### Matching a target mean nearest-neighbour distance within crystals of three elements

The task is to find, among 13 crystals of three elements, one with a mean nearest-neighbour distance of 2.41 Å ± 0.04 Å. The candidates are calculated one after another with r2SCAN+rVV10 in the unnamed plane-wave code. For all candidates the mean atomic mass is known in advance:

\begin{tabular}{lr}
\hline
candidate & mean atomic mass (u) \\
\hline
La2GeI2 (C2/m) & 120.8 \\
CaMgCl4 (P2/m) & 34.4 \\
TiNbSe (P4/nmm) & 73.2 \\
Ga2SeS (P-6m2) & 62.6 \\
Ni6MoSi6 (P6/mmm) & 47.4 \\
Al4Se3S (P3m1) & 47.1 \\
NbAlO4 (Cmc2\_1) & 30.6 \\
NiPdB (P4/mbm) & 58.6 \\
Zn6SeS5 (C2/m) & 52.6 \\
NiCu2Sb (Heusler) & 76.9 \\
Zr3TiO8 (I4/mmm) & 37.5 \\
GaInAs2 (Amm2) & 83.6 \\
Pb3I5Br (P3m1) & 148.4 \\
\hline
\end{tabular}

The choice is guided by a trend seen in earlier results for crystals of three elements: where the mean atomic mass is higher, the mean nearest-neighbour distance is mostly larger.

The calculation for NiCu2Sb, the first candidate, gives a mean nearest-neighbour distance of 2.61 Å. A candidate with a lower mean atomic mass should bring the value down. The next one is NiPdB, whose mean atomic mass is 58.6 u, and it gives 2.11 Å. A straight line through the last two results puts the target at a mean atomic mass of about 69.6 u. Of the remaining candidates, TiNbSe comes nearest (73.2 u) and gives 2.65 Å. Linear estimate from the last two results: the target should lie at a mean atomic mass near 66.7 u. The closest remaining candidate is Ga2SeS, with 62.6 u. Its result is 2.39 Å. Its result lies within the tolerance, so this is the crystal that was looked for.